Let's search 11 films with (100) faces for one whose density of states near the Fermi level comes to 0.62 states/eV per atom, within 0.03 states/eV per atom, calculating one candidate at a time with PBE in Quantum ESPRESSO.

From earlier calculations we already know the mean nearest-neighbour distance of each candidate:

\begin{tabular}{lrrr}
\hline
candidate & crystal structure & film & mean nearest-neighbour distance (Å) \\
\hline
Pd2Pt6Si3Ge(100) & – & 8 Å, Pd at the surface & 2.4343 \\
Ti3Nb(100) & I4/mmm & 6.0 Å & 2.7269 \\
Ti3NbN4(100) & I4/mmm & 8.6 Å & 2.0819 \\
Si2SeO3(100) & – & 8 Å, Se at the surface & 1.8804 \\
Si5Ge3C2(100) & I-4m2 & 5.4 Å & 2.1204 \\
Al4CuRh(100) & I422 & 12.1 Å & 2.5144 \\
Rh3SiGe2(100) & – & 9 Å, Si at the surface & 2.4150 \\
BaCuRuAs2(100) & I-4m2 & 6.2 Å & 2.5581 \\
Nb2GeSe(100) & Imm2 & 5.2 Å & 2.5732 \\
Ti5C2N3(100) & C2/m & 13.1 Å & 2.0468 \\
NbW2(100) & Fmmm & 6.4 Å & 2.5697 \\
\hline
\end{tabular}

Because earlier results for films with (100) faces show a larger mean nearest-neighbour distance mostly paired with a higher density of states near the Fermi level, the mean nearest-neighbour distance guides which candidate to try.

1. First up is Si5Ge3C2(100), at 0.40 states/eV per atom.
2. Below the target. Next is Rh3SiGe2(100), whose mean nearest-neighbour distance is larger at 2.4150 Å, giving 0.60 states/eV per atom.

Here we have it: this crystal is the one we wanted.